Goal for Ba3Zr2SnO9 (Cmmm): find the share of Ba replaced by Sr that gives a formation energy of -3.2815 eV/atom, to within 0.0020 eV/atom. Runs are done in VASP 6.6.1 at the r2SCAN level. We can set up runs at 0, 33.3, 66.7 and 100 % and at no other setting.

Starting at 33.3 %, the calculation gives -3.2665 eV/atom. Since the value is too high and the trend is unknown, a test run follows at 0 %: -3.2812 eV/atom. Close enough to -3.2815 eV/atom. Stopped after two runs.